Among 9 crystals that contain nitrogen, one is to be found whose longitudinal speed of sound equals 6.19 km/s within a tolerance of 0.08 km/s. The candidates are calculated one after another, with SevenNet-l3i5 in SevenNet. Values of mean atomic mass, already available for all candidates, are listed here.

```
candidate	mean atomic mass (u)
Sb3N5 (Cmcm)	54
TiMoN (I4_1md)	53
VMoN2 (P3m1)	44
HfMoCN (R3m)	75
Zr2Hf3B4N (R3m)	78
WMoN2 (P3m1)	77
Sc4AlGaN6 (Cm)	30
Ga3AsPN (P3m1)	55
HfMo2N3 (P6_3/mmc)	69
```

For crystals that contain nitrogen, earlier results indicate that the longitudinal speed of sound is mostly lower where the mean atomic mass is higher. This trend is used in choosing the next candidate.

For HfMoCN, taken first, the longitudinal speed of sound comes out as 6.35 km/s.

As the result is too high, Zr2Hf3B4N is taken next, its mean atomic mass of 78 u being higher. The calculation gives 5.85 km/s.

From a linear estimate based on the last two results, the target should be met at a mean atomic mass near 76 u. The closest candidate left is WMoN2, with 77 u, for which 6.18 km/s is obtained.

The crystal sought has thus been found, after three runs.